Pressure needed for a chosen density in GaB5P2N4 (Amm2)

Goal: find the pressure that gives GaB5P2N4 (Amm2) a density of 3.09 g/cm³, to within 0.02 g/cm³. Each run is a GFN1-xTB calculation in tblite. We can only run the calculations at 0, 1.5, 3 and 4.5 GPa.

Starting at 0 GPa yields 2.77 g/cm³. So far the result is too low. We know that pressure raises the density. This points to 3 GPa, which gives 3.08 g/cm³. The result meets the tolerance. We stop here.